## Finding a crystal with a chosen minimum optical phonon frequency among crystals of space group P3m1

We have 9 crystals of space group P3m1. We want one with a minimum optical phonon frequency of 32 cm⁻¹, give or take 1 cm⁻¹. Each candidate is calculated in turn with PBE in SIESTA.

Earlier calculations give the volume per atom of each candidate. The table lists these values.

| candidate | volume per atom (Å³) |
|---|---|
| Zn3CdS4 | 21.39 |
| CaMn2AsP | 19.70 |
| Zn3CdO4 | 13.50 |
| Zn3CdSe4 | 24.91 |
| Cd2TeSe | 33.13 |
| In2SbAs | 33.47 |
| NiCu2AuSn4 | 19.76 |
| Hg4SeS3 | 27.06 |
| HgZnTe2 | 34.26 |

For crystals of space group P3m1, volume per atom and minimum optical phonon frequency tend to move in opposite directions. A larger volume per atom mostly means a lower minimum optical phonon frequency. This trend steers the search.

We calculate CaMn2AsP first. Its minimum optical phonon frequency is 118 cm⁻¹. The last result is too high. So the next candidate has a larger volume per atom: HgZnTe2, at 34.26 Å³. It gives 19 cm⁻¹. Linear estimate from the last two results: volume per atom about 32.35 Å³. Closest remaining candidate Cd2TeSe (33.13 Å³) gives 32 cm⁻¹. This is the crystal we were looking for. Its result matches the target, 32 cm⁻¹.